## Matching a wanted volume per atom within crystals that contain titanium

Using PBEsol+D4 in GPAW, we calculate the volume per atom of 10 crystals that contain titanium one after the other until one of them comes within 0.4 Å³ of 24.2 Å³.

We start from the known mean atomic mass of each candidate, listed here.

```
candidate,mean atomic mass (u)
BaTiO3 (P4mm),47
TiPd (CsCl type),77
TiTe2 (CdI2 type),101
TiSe2 (CdI2 type),69
TiO (Pm-3m),32
Ti3Si (Fm-3m),43
Ti3Sn (Cu3Au type),66
Ti3Pt (Pm-3n),85
TiS2 (CdI2 type),37
ZrTiN2 (P4/mmm),42
```

Earlier results suggest a useful rule for crystals that contain titanium: those with a higher mean atomic mass mostly have a larger volume per atom. The search followed this rule. We start with Ti3Sn, which gives 17.1 Å³. Since the value is too low, the next choice is TiTe2, with a higher mean atomic mass of 101 u. Its result is 24.3 Å³. Since this crystal meets the target, we stop here.